The task is set for NaZnCO3F (P-6m2). At which pressure does its lattice parameter a come to 4.903 Å, within 0.006 Å? Calculations with PBE in SIESTA 5.4.2 are used to answer this. Calculations can be carried out at 0, 2, 4 and 6 GPa, and at no other settings.

At 0 GPa, a first value of 4.943 Å is obtained. The present value is too high. The side to search is set by a known relation: pressure usually shortens the lattice parameters. Accordingly 4 GPa is used. It yields 4.863 Å.

The last two runs are joined by a straight line. It meets the target at about 2.0 GPa. At 2 GPa, the nearest setting, 4.902 Å is found. With this, the tolerance is met after three runs. No further runs are made.